**Selecting crystals of two elements by their degree of spin polarisation near the Fermi level**

We sought the crystal among 11 crystals of two elements whose degree of spin polarisation near the Fermi level is 49 %, within 3 %. The degree of spin polarisation near the Fermi level was calculated for one candidate at a time with RPBE in VASP. The table below lists the mean nearest-neighbour distance of each candidate, taken from earlier calculations.

| candidate | mean nearest-neighbour distance (Å) |
|---|---|
| CoSi (CsCl type) | 2.43 |
| CoRh (P4/mmm) | 2.57 |
| VO2 (P4_2/mnm) | 1.94 |
| CoSi (Pnma) | 2.30 |
| MnFe3 (P4/mmm) | 2.46 |
| AlCo (R-3m) | 2.51 |
| FeSi (rock salt) | 2.38 |
| VO2 (rutile) | 1.94 |
| AlCo (P4/nmm) | 2.45 |
| CrN (rock salt) | 2.10 |
| ScNi5 (P6/mmm) | 2.47 |

For crystals of two elements, earlier results indicate that the degree of spin polarisation near the Fermi level is mostly lower where the mean nearest-neighbour distance is larger. The choice of candidates follows this trend.

For the first candidate, CoSi (CsCl type), the degree of spin polarisation near the Fermi level came out as 59 %.

The value was too high. The next candidate, AlCo (R-3m), has a larger mean nearest-neighbour distance of 2.51 Å, and it gave 48 %.

It is therefore the crystal that was looked for. The search required two runs.